# Finding the strain along [0001] under uniaxial stress that gives Ga3In4As6P (R3m) a target mean nearest-neighbour distance

This search asks at which strain along [0001] under uniaxial stress the mean nearest-neighbour distance of Ga3In4As6P (R3m) reaches 2.5161 Å, within 0.0005 Å. PBEsol calculations in SIESTA answer it. For this question, the data set offers runs at -1.5, -1, -0.5 and 0 % and nowhere else.

The first run, at 0 %, gives 2.5272 Å. So far the result is too high. Because stretching a crystal usually moves its atoms apart, the next run uses -1 % and obtains 2.5198 Å. A straight line through the last two runs reaches the target at about -1.50 %. The nearest available setting is -1.5 %, which gives 2.5163 Å. The result is close enough to the target, and no further run is needed.